I want to find which of the 12 crystals that contain cadmium reaches a band gap of 1.228 eV, within 0.080 eV. To answer this I calculate one candidate at a time with LDA in GPAW. The crystal structures were relaxed beforehand with PBEsol. For each candidate I already have the mean atomic mass:

\begin{tabular}{lr}
\hline
candidate & mean atomic mass (u) \\
\hline
Y2Al3Cd3 (P-6m2) & 74.50 \\
MnCdS2 (Cm) & 57.87 \\
Y6AlGaCd2S14 (P3) & 54.33 \\
CdNiSn8 (C222) & 112.08 \\
Zn6Cd2Se3S5 (P3m1) & 63.39 \\
MgZn2Cd3O6 (P3m1) & 49.02 \\
In2CdSnSb4 (Cm) & 118.47 \\
CdPb5Te6 (C2/m) & 159.50 \\
CdPbTe2 (Pmn2\_1) & 143.70 \\
MnAlCdCu (P4mm) & 64.47 \\
Cd4SiGeO8 (P3m1) & 48.45 \\
Be3CdSeS3 (P3m1) & 39.32 \\
\hline
\end{tabular}

Earlier results for crystals that contain cadmium show that those with a higher mean atomic mass mostly have a smaller band gap. This relation guides the choice among the candidates. I began with MgZn2Cd3O6. Its band gap comes out as 0.000 eV. That is too low, so the next candidate should have a lower mean atomic mass. I chose Be3CdSeS3, whose mean atomic mass is 39.32 u. It gives 1.985 eV. A linear estimate from the last two results points to a mean atomic mass near 43.02 u. The closest remaining crystal is Cd4SiGeO8, at 48.45 u, which gives 0.976 eV. Result: no match. Based on the results so far and the search rule, the crystal I am looking for should have a mean atomic mass between 39.32 u and 48.45 u, but none of the untried candidates falls in that range. The closest was Cd4SiGeO8, at 0.976 eV. Total effort: three runs.